Which of 17 crystals of space group Cm has an effective electron mass of 0.497 mₑ, within 0.020 mₑ? You calculate the effective electron mass for one candidate at a time with r2SCAN in the unnamed plane-wave code. We start from known values. The next table gives the minimum direct gap of each candidate from earlier work.

| candidate | minimum direct gap (eV) |
|---|---|
| HfSnS4 | 0.962 |
| Ga4SbAs2P | 0.379 |
| SiGeSnN4 | 1.613 |
| ZnCu2SiSeS3 | 1.440 |
| Mg2Zn4Te3S3 | 1.236 |
| Zn3Al2SnO8 | 2.375 |
| Zn3Cd2Te3Se2 | 1.198 |
| ZnAlCuSe3 | 1.050 |
| BeCu2SiSeS3 | 1.731 |
| GaB4As5 | 0.998 |
| MgSn3O4 | 1.406 |
| Sc2GaIn2N5 | 2.397 |
| YAlGa2O6 | 3.720 |
| Y2HfSiO7 | 5.329 |
| Al5BP6 | 1.901 |
| AlIn6As7 | 0.373 |
| K2Na2H4SeS3 | 3.485 |

Among crystals of space group Cm, those with a larger minimum direct gap mostly have a larger effective electron mass in earlier results, and this guides our choice. The first candidate is BeCu2SiSeS3, and its effective electron mass comes out as 0.420 mₑ. To raise the value, you take Zn3Al2SnO8, with a larger minimum direct gap (2.375 eV), and obtain 0.302 mₑ. The rule of thumb fails for Zn3Al2SnO8, whose result lies further from the target. Other factors besides the minimum direct gap matter, and the search continues. Since the value falls short of the target, K2Na2H4SeS3 comes next, with a larger minimum direct gap of 3.485 eV. It gives 0.371 mₑ. The value is too low. Next is YAlGa2O6, whose minimum direct gap of 3.720 eV is larger, and the result is 0.347 mₑ. Contrary to the rule, YAlGa2O6 moves away from the target. So the minimum direct gap is only part of the picture, and the search goes on. Since the value falls short of the target, Y2HfSiO7 comes next, with a larger minimum direct gap of 5.329 eV. It gives 0.494 mₑ. That matches the target of 0.497 mₑ, and the search ends after five runs.